For Cd5HgTe6 (C2/m), the pressure is sought at which the density equals 7.29 g/cm³ to within 0.04 g/cm³. The runs are done with PBE in VASP 6.6.1. The available settings are limited to 0, 1, 2, 3 and 4 GPa.

A first calculation at 0 GPa yields 7.00 g/cm³. So far the value was too low. The next setting, 1 GPa, lies on the side indicated by the fact that pressure raises the density. Its result was 7.29 g/cm³. This is within the tolerance. The search ends after two runs.